We want the biaxial strain in its plane at which the band gap of Sn3Se5S (single layer) reaches 1.209 eV, within 0.005 eV, and we find it with r2SCAN+rVV10 calculations in VASP 6.6.1. We don't relax the structures in these runs. That step uses PBEsol, a different method, and happens first. The settings we can actually compute are 0, +1, +2 and +3 %, and that is the full list.

We begin with 0 %, which gives 1.171 eV.

Starting at an end of the range, we get a value that is too low. That leaves one direction to search in. +1 % comes next and gives 1.212 eV. Close enough: the result sits within the tolerance, so the search ends here.